Task: among 15 crystals of space group R3m, find one with a band gap of 7.59 eV (tolerance 0.30 eV). Method: G0W0@PBE, in VASP, one candidate per run. All structures were first relaxed with PBEsol. The mean atomic mass of each candidate is already known:

| candidate | mean atomic mass (u) |
|---|---|
| ZnCdSe2 | 84 |
| AlInAs2 | 73 |
| KCNO | 20 |
| Al4As3P | 45 |
| AgPO3 | 37 |
| Tl3SbTe3 | 160 |
| InAlSb2 | 96 |
| Ga2CS | 46 |
| HfTiPb2O6 | 74 |
| Zr2AuRhSn2 | 120 |
| AgNO3 | 34 |
| LiCNO | 12 |
| YScN2 | 40 |
| SrZrO3 | 45 |
| AgAsO3 | 46 |

In earlier results for crystals of space group R3m, the band gap is mostly smaller where the mean atomic mass is higher. This is used to select among the candidates. First, AgAsO3. Result: 1.53 eV. Since the last result is too low, the next candidate has a lower mean atomic mass: LiCNO, at 12 u, giving 7.73 eV. This meets the target of 7.59 eV, so the search ends with this crystal.